At which biaxial strain in the (001) plane does the volume per atom of KNaVF6 (F-43m) reach 16.0 Å³, within 0.1 Å³? We answer this with PBEsol calculations in GPAW. Calculations can be done at -2, -1, 0, +1 and +2 % only, which sets the resolution of the answer.

Starting from 0 %, the calculation returns 15.5 Å³. Setting +1 % is tried next and gives 15.7 Å³. The choice follows from the last result being too low, since stretching a crystal usually gives it more volume.

The straight line through the last two results meets the target at roughly +2.5 %. Running at the nearest setting, +2 %, gives 16.0 Å³. With this, the target is met and the search is complete.